The search concerns 11 films that contain selenium. The aim is to find one with an electron affinity of 4.58 eV ± 0.08 eV, calculating the candidates one at a time with HSE06@PBE in GPAW. Prior to the calculations, each structure was relaxed using PBE. The table lists the band gap of each candidate, taken from earlier calculations.

| candidate | crystal structure | film | band gap (eV) |
|---|---|---|---|
| Ge4Se5S3(100) | C2 | 15.3 Å | 2.27 |
| Ca3Se2S(11-20) | P-6m2 | 8.2 Å | 3.27 |
| CdPbSeS(11-20) | R3m | 6.2 Å | 2.74 |
| SiSnSeO3(100) | – | 9 Å, Se at the surface | 0.90 |
| Zn4SeS3(010) | Cm | 9.8 Å | 3.22 |
| BaSe(110) | rock salt | 18.9 Å | 2.47 |
| Mg2Zn3SnSe3S3(10-10) | P31m | 18.1 Å | 1.93 |
| ZnCdSe2(11-20) | R3m | 8.4 Å | 2.35 |
| Zn3Be3Se2S4(010) | Cm | 16.8 Å | 3.73 |
| Na2Se(110) | antifluorite | 19.4 Å | 2.75 |
| BiSeCl(001) | Pnma | 11.7 Å | 2.35 |

In earlier results for films that contain selenium, the band gap and the electron affinity mostly move in opposite directions: a larger band gap comes with a smaller electron affinity. The search uses this.

The calculation for Na2Se(110), the first candidate, yields 2.52 eV.

A value below the target calls for a smaller band gap. The choice is SiSnSeO3(100), whose band gap is 0.90 eV, and its result is 4.61 eV.

The target was 4.58 eV. This crystal meets it within the tolerance, so the search stops here.